## Which of the crystals that contain yttrium has the wanted density of states near the Fermi level

Which of 15 crystals that contain yttrium has a density of states near the Fermi level of 1.43 states/eV per atom, within 0.03 states/eV per atom? We calculate the density of states near the Fermi level one candidate at a time with r2SCAN+rVV10 in VASP. All structures were relaxed with r2SCAN before these calculations. For each candidate, the mean atomic mass is already known:

```
candidate   structure  mean atomic mass (u)
YNbCS             R3m                 56.47
Y3TiN4           Cmmm                 46.33
Y3HfN4           Cmmm                 62.65
Y2C              R-3m                 63.27
YSe         rock salt                 83.94
Y3TiO6          P-62m                 41.06
Y3ZrN4           Cmmm                 51.75
LaY               R3m                113.91
YAl3Te4          I422                 85.03
YB2            P6/mmm                 36.84
Y3Mg3Ag2Hg       Amm2                 84.00
YAs         rock salt                 81.91
Ca2YPC         P4/mmm                 42.41
YGa3Te4          I422                101.06
Y3Mg3Ag2Au       Amm2                 83.59
```

For crystals that contain yttrium, earlier results link a higher mean atomic mass mostly to a higher density of states near the Fermi level. We pick candidates with this in mind.

The first candidate is Y3ZrN4, and its density of states near the Fermi level comes out as 0.14 states/eV per atom. That is too low, so we take a crystal with a higher mean atomic mass: LaY, with 113.91 u. It gives 1.44 states/eV per atom. The result satisfies the target 1.43 states/eV per atom, so the search ends here. It takes two runs.